A worked example: the mean nearest-neighbour distance of Cd2SeS (P3m1) as a function of the strain along [0001] under uniaxial stress

Here we want to know what strain along [0001] under uniaxial stress brings the mean nearest-neighbour distance of Cd2SeS (P3m1) to 2.616 Å, within a tolerance of 0.001 Å. Each step is a calculation with PBE using VASP 6.6.1. You cannot pick any value you like here. Runs are possible at 0, +1, +2 and +3 %, and at no other settings.

Starting at 0 %, the result is 2.600 Å. So far the value is too low. Since stretching a crystal usually moves its atoms apart, the next setting should lie on the side this points to, so we try +1 %. It gives 2.605 Å. Using a straight line through the two latest results, the estimate is about +3.2 %. The closest setting we can use is +3 %, and it yields 2.616 Å. We are now within the tolerance, which ends the search after three runs.